We looked for a density of 7.8 g/cm³, within 0.3 g/cm³, among 14 crystals of space group P6_3/mmc that contain germanium. One candidate at a time was calculated with PBE in CP2K 2026.2.

Each candidate is listed below with its known mean atomic mass.

```
candidate,mean atomic mass (u)
NiPtGe,108.8
TiGe,60.2
LaTiGe3,80.9
LaMoGe3,90.5
GeO2,34.9
Pd2Ge,95.2
Fe3Ge,60.0
Cr2GeC,47.2
LaSiGe,79.9
Pt2Ge,154.3
Ni2Ge,63.3
NiRuGe,77.5
VCoGe,60.8
NiIrGe,107.8
```

In earlier results for crystals of space group P6_3/mmc that contain germanium, crystals whose mean atomic mass is higher mostly have a higher density. We rely on this trend when selecting candidates.

1. We started with NiRuGe, which gave 9.6 g/cm³.
2. To lower the result, the next candidate needed a lower mean atomic mass. VCoGe, with 60.8 u, gave 8.0 g/cm³.

It is therefore the crystal that was looked for. The search required two runs.